The aim is to find the strain along [11-20] under uniaxial stress at which the mean nearest-neighbour distance of ZrVC2 (R-3m) reaches 2.1464 Å, within 0.0020 Å. This is determined with LDA calculations in SIESTA 5.4.2. Runs are available at -3.6, -2.4, -1.2 and 0 % and at no intermediate or further settings.

At 0 %, the first calculation gives 2.1521 Å. It is known that stretching a crystal usually moves its atoms apart. With the current value too high, this points to -2.4 % as the next setting. The run gave 2.1322 Å. A linear estimate based on the last two runs gives -0.7 %. This is rounded to the nearest available setting, -1.2 %, which gives 2.1420 Å. Since -1.2 % and 0 % are neighbours and their results bracket 2.1464 Å without either falling within the tolerance, no setting satisfies the search. The nearest result, 2.1420 Å, belongs to -1.2 %. By linear interpolation the target would be reached at about -0.7 %.

The runs described above are listed in the following table in order of execution.

| strain (%) | mean nearest-neighbour distance (Å) |
|---|---|
| 0 | 2.1521 |
| -2.4 | 2.1322 |
| -1.2 | 2.1420 |